**Controlling the band gap of Y2ScInN4 (R3m) by pressure**

Calculations with PBEsol in Quantum ESPRESSO serve to find the pressure that brings the band gap of Y2ScInN4 (R3m) to 0.693 eV, to within 0.004 eV. Calculations are available only at 0, 4, 8 and 16 GPa, so the answer must be chosen from these settings.

In the first run, at 8 GPa, the value obtained is 0.732 eV. This is too high, and one run does not show which way to go, so a second run follows at 0 GPa. It gives 0.778 eV.

A straight line through the last two runs reaches the target near 14.8 GPa. The nearest available setting, 16 GPa, gives 0.690 eV. With this result inside the tolerance, the search stops.